The aim is to find, among 9 crystals of space group P-3m1, a crystal whose density is 4.06 g/cm³ to within 0.10 g/cm³. Candidates are calculated one after another using r2SCAN in the unnamed code. The mean atomic mass of each candidate is already known and is listed below.

```
candidate  mean atomic mass (u)
Ca3P2                        36
Mg2ZnO3                      27
Cd2P3                        64
Ga2S3                        47
Al3Pt2                       94
ScAgSe2                      78
Ba2MgH6                      34
Mg3Sb2                       63
K2TiF6                       27
```

Earlier results for crystals of space group P-3m1 show that those with a higher mean atomic mass mostly also have a higher density. This relation guides the choice of the next candidate. The first candidate is ScAgSe2, with a density of 5.92 g/cm³. The value lies above the target. Moving to a lower mean atomic mass, the next choice is Mg3Sb2 (mean atomic mass: 63 u), with the result 4.01 g/cm³. With this result inside the tolerance, the crystal is identified and the search stops.